Finding the biaxial strain in the (100) plane that gives NiPt (P4/mmm) a chosen Fermi velocity

The task: find the biaxial strain in the (100) plane at which NiPt (P4/mmm) has a Fermi velocity of 3.59 ×10⁵ m/s, to within 0.01 ×10⁵ m/s. We compute with r2SCAN-L in VASP. Only -1.2, 0, +1.2 and +2.4 % are available as settings for the runs.

The search begins at 0 %, which gives 3.65 ×10⁵ m/s. The value is too high. A single run cannot show the direction, so a second run at −1.2 % follows and gives 3.69 ×10⁵ m/s. We reverse direction and run at +1.2 %, which gives 3.59 ×10⁵ m/s. That is close enough to the target 3.59 ×10⁵ m/s, and the search ends. It takes three runs in total.